### Which thickness of a film with (110) faces puts the mean nearest-neighbour distance of Hf2Au (I4/mmm) where we want it

To find the thickness of a film with (110) faces that brings the mean nearest-neighbour distance of Hf2Au (I4/mmm) to 2.9107 Å (within 0.0006 Å), I ran a series of PET-MAD-S 1.6 calculations with UPET. Only the following settings are available for the runs: 4.5, 6.8, 9.1 and 11.3 Å.

At 4.5 Å the result is 2.8193 Å.

Since the opening run sat at an extreme of the available settings and fell short, there is only one direction left to go. The next choice is therefore 6.8 Å, which gives 2.8764 Å.

The last step helped but fell short, so the next run goes further, to 9.1 Å. The result is 2.9092 Å.

The direction was right, but the change was too small. Going further, to 11.3 Å, gives 2.9107 Å.

The result is within the tolerance around the target, which ends the search after four runs.

Below is a summary of every calculation mentioned above, listed in the order it was done.

```json
[
  {"thickness (Å)": 4.5, "mean nearest-neighbour distance (Å)": 2.8193},
  {"thickness (Å)": 6.8, "mean nearest-neighbour distance (Å)": 2.8764},
  {"thickness (Å)": 9.1, "mean nearest-neighbour distance (Å)": 2.9092},
  {"thickness (Å)": 11.3, "mean nearest-neighbour distance (Å)": 2.9107}
]
```